The aim is to find, among 10 crystals that contain titanium, one with a formation energy of -0.41 eV/atom, within 0.07 eV/atom. Candidates are calculated one after the other with r2SCAN in the unnamed code. Previous calculations provide the following mean nearest-neighbour distance for the candidates.

```
candidate          mean nearest-neighbour distance (Å)
TiNi2Pt (Heusler)                               2.5543
Ti7VC4 (R3m)                                    2.0610
HfTiIr2Si4 (Pm)                                 2.4153
Zr3TiN4 (Pm-3m)                                 2.2588
KLaTi2O6 (Pmm2)                                 2.0788
TiSe2 (P2_1/c)                                  2.5145
ZrTiSi (P-62m)                                  2.6692
TiMoPb2O6 (I4/m)                                2.1347
Ti2GaMo (P4/mmm)                                2.7231
ZrTiSiN (R3m)                                   2.2884
```

Among crystals that contain titanium, a larger mean nearest-neighbour distance has mostly gone with a higher formation energy in earlier results. The search uses this as a guide.

1. The search starts with ZrTiSi, which gives -0.85 eV/atom.
2. Below target, so the next candidate is Ti2GaMo, with a larger mean nearest-neighbour distance of 2.7231 Å. It gives -0.43 eV/atom.

With this result inside the tolerance, the crystal is identified and the search is complete after two runs.